The question is which of 10 crystals of space group I-4 reaches a minimum direct gap of 1.5 eV within 0.1 eV. Each candidate gets its own LDA calculation in GPAW. The crystal structures were relaxed beforehand with r2SCAN, not with the method used here.

The candidates and their mean atomic masses, which are already known:

```
candidate   mean atomic mass (u)
Si9Ge                      32.54
NaLaHfSnO6                 55.51
SiSnPb2As4                107.61
Cd5Te4Se                  115.14
Al2CuAgTe4                 91.97
ZrGe5Pb4                  128.32
BeAg2GeS4                  53.20
SnSiO4                     35.13
InAsS4                     53.00
ZnCuAgGeS4                 54.71
```

Earlier results for crystals of space group I-4 show that those with a higher mean atomic mass mostly have a smaller minimum direct gap. I use this to guide the choice. My first calculation is for Cd5Te4Se. The result is 0.4 eV. Too low, so I move to a lower mean atomic mass and pick Al2CuAgTe4 (91.97 u). The result is 0.9 eV. The last two results define a straight line that reaches the target at a mean atomic mass of about 64.17 u. Of the candidates not yet calculated, NaLaHfSnO6 (55.51 u) is closest, and its result is 4.0 eV. After three runs, I have not found a suitable crystal. The results and the search rule place the wanted mean atomic mass between 55.51 u and 91.97 u, and no remaining candidate lies there. Al2CuAgTe4 came closest, with 0.9 eV.